Finding a crystal with a chosen minimum direct gap among crystals of space group P3m1

We have 8 crystals of space group P3m1 and want one with a minimum direct gap of 1.578 eV, give or take 0.080 eV. The minimum direct gap is calculated with rSCAN, using VASP 6.6.1, for one crystal at a time.

Before starting, it helps to look at what is already known. The formation energy of each candidate has been calculated before and is given below.

```json
[
  {"candidate": "Zn3SeS2", "formation energy (eV/atom)": -0.93},
  {"candidate": "CdPbTe2", "formation energy (eV/atom)": -0.40},
  {"candidate": "CdPbSe2", "formation energy (eV/atom)": -0.57},
  {"candidate": "InAlN2", "formation energy (eV/atom)": -0.79},
  {"candidate": "CdPbS2", "formation energy (eV/atom)": -0.59},
  {"candidate": "Al3SbAs2", "formation energy (eV/atom)": -0.48},
  {"candidate": "LaAlO3", "formation energy (eV/atom)": -3.05},
  {"candidate": "LaYO3", "formation energy (eV/atom)": -3.80}
]
```

The search is guided by a trend seen in earlier results for crystals of space group P3m1, where a higher formation energy mostly goes with a smaller minimum direct gap.

We begin with Zn3SeS2, which gives 2.108 eV.

The result is above the target, so the next candidate should have a higher formation energy. We take CdPbTe2, whose formation energy is -0.40 eV/atom, and get 1.592 eV.

That is within the tolerance, so this crystal is the one we wanted.